Screening crystals with the zinc-blende structure by band gap

Search across 12 crystals with the zinc-blende structure. Target band gap: 1.47 eV ± 0.08 eV. Each candidate is run with PW91 in FLEUR. All structures were relaxed with PBE before these calculations.

Mean atomic mass, already available, per candidate:

```
candidate  mean atomic mass (u)
BP                        20.89
SiC                       20.05
GaSb                      95.74
MgSe                      51.64
ZnS                       48.72
SiGe                      50.36
CdSb                     117.09
RuSi                      64.58
InSb                     118.29
InP                       72.90
InN                       64.41
AlAs                      50.95
```

For crystals with the zinc-blende structure, a higher mean atomic mass has mostly gone with a smaller band gap in earlier results. That trend steers the selection.

First candidate: CdSb. Band gap: 0.00 eV. The result is below target, so InN, with a lower mean atomic mass of 64.41 u, is next. It gives 0.00 eV. Result too low. Next candidate SiC, mean atomic mass 20.05 u, lower than before. Result 1.41 eV. Target met. This crystal ends the search after three runs.